Using PET-OMAD-S+D3(BJ) in UPET, the uniaxial stress of MgZn3O4 (P3m1) is calculated at several values of the strain along [1-100] under uniaxial stress until it comes to -1.7 GPa, within 0.2 GPa. The calculations are limited to -1.6, -0.8, +0.8 and +1.6 %, and no other settings are possible.

Starting at +0.8 %, the value comes out as 0.9 GPa. Current value: too high. Because more stretching needs more tensile stress, the search moves toward -1.6 %. Result: -1.8 GPa. Since this lies within the tolerance, the setting is accepted and the search ends. If the runs are interpolated, the value -1.7 GPa is reached at roughly -1.511 %.